The question here is at which pressure the density of Si2GeO6 (C222) reaches 3.05 g/cm³, within 0.01 g/cm³. Calculations with PBEsol in GPAW answer it. One thing to be aware of is that the setting cannot be varied freely. Runs are possible at 0, 2.5, 5, 7.5 and 10 GPa and at no other values.

A first run at 0 GPa gives 2.79 g/cm³. The current result is too low, and pressure raises the density. Putting those two together, the next setting to try was 2.5 GPa. It gave 2.85 g/cm³.

From the last two runs, a linear estimate gives about 10.8 GPa. Taking the nearest available setting, 10 GPa, the result is 3.05 g/cm³. The run at 10 GPa gives 3.05 g/cm³, which is within the tolerance. That makes three runs altogether.